Calculations with EAM in LAMMPS are used to identify which of 10 crystals of space group I4/mmm reaches a density of 15.59 g/cm³, within 0.30 g/cm³, by taking the candidates one at a time. The mean atomic mass is already known for every candidate, and the table below lists it.

```json
[
  {"candidate": "Ag3Pd", "mean atomic mass (u)": 107.5},
  {"candidate": "Co2Cu", "mean atomic mass (u)": 60.5},
  {"candidate": "Fe2Co3", "mean atomic mass (u)": 57.7},
  {"candidate": "FeCo2Pd", "mean atomic mass (u)": 70.0},
  {"candidate": "Co4Cu3Ag", "mean atomic mass (u)": 66.8},
  {"candidate": "Ag5AuPt6", "mean atomic mass (u)": 158.9},
  {"candidate": "FePt2", "mean atomic mass (u)": 148.7},
  {"candidate": "Al2NiPt5", "mean atomic mass (u)": 136.0},
  {"candidate": "NiCu2", "mean atomic mass (u)": 61.9},
  {"candidate": "Al3Cu4", "mean atomic mass (u)": 47.9}
]
```

For crystals of space group I4/mmm, earlier results suggest that the mean atomic mass and the density tend to rise together: a higher mean atomic mass mostly comes with a higher density. This guides the choice of candidates.

Our first calculation is for FeCo2Pd, and it returns a density of 9.42 g/cm³. Since the value lies below the target, we turn to a crystal with a higher mean atomic mass, namely Al2NiPt5 with 136.0 u, and obtain 15.60 g/cm³. Because this result meets the target of 15.59 g/cm³ within the tolerance, this crystal is the one the search was after.